## Which share of Hf replaced by Ti brings HfSe2 (Pca2_1) to the target formation energy?

This part looks for the share of Hf replaced by Ti that gives HfSe2 (Pca2_1) a formation energy of -0.957 eV/atom, within 0.010 eV/atom. All runs use SevenNet-l3i5+D3(BJ) in SevenNet 0.13.0. Calculations are only available at the following settings: 0, 25, 50, 75 and 100 %.

We start at 75 %, which gives -1.013 eV/atom. The result is too low, and with just one run the direction is unclear. We therefore try 25 %, which gives -1.143 eV/atom.

Following a straight line through the last two runs, the target falls at about 97 %. So the next run is at 100 %, the nearest available setting, giving -0.954 eV/atom. With that, the result is within the tolerance and the search is done.